# Finding the shear strain between [001] and [110] that gives LiAl3 (Cu3Au type) a chosen maximum zone-centre phonon frequency without LO shift

Here is our question. At which shear strain between [001] and [110] does the maximum zone-centre phonon frequency without LO shift of LiAl3 (Cu3Au type) reach 417.7 cm⁻¹, within 2.0 cm⁻¹? We answer it with PBE calculations in SIESTA. Keep in mind that only a few settings are available. They are 0, +2.25, +4.5 and +6.75 %.

Let us start with 0 %. The result is 381.3 cm⁻¹. A result that is too low at the outermost setting leaves only one direction open. The subsequent run therefore used +2.25 %, for which the value was 389.7 cm⁻¹. The direction was correct, but the step was too small. So we try +4.5 %. The result is 400.3 cm⁻¹. A linear estimate from the last two runs points to about +8.2 %. We cannot use that exact value. The closest setting is +6.75 %, and it gives 418.6 cm⁻¹. That is what we wanted. The target of 417.7 cm⁻¹ is reached within the tolerance, and the search ends after four runs.